This search looks for the strain along [11-20] under uniaxial stress at which the uniaxial stress of Al4Se3S (P3m1) hits 0.47 GPa to within 0.07 GPa, using PET-OMAD-S+D3(BJ) as implemented in UPET 0.3.1. The setup allows runs at -1, -0.5, +0.5 and +1 % and at nothing in between.

Starting point: −0.5 %, which gives −0.45 GPa. Our last value was too low, and since more stretching needs more tensile stress, we know where to look next. The run at +1 % gives 0.69 GPa. The linear estimate from the two latest results is about +0.71 %. At +0.5 %, the nearest available setting, the result is 0.32 GPa. Between the neighbouring settings +0.5 % and +1 % the result passes through 0.47 GPa, but neither run lands within the tolerance. The nearest is +0.5 % with 0.32 GPa. A straight line between the two results puts the crossing at about +0.70 %. No setting is found.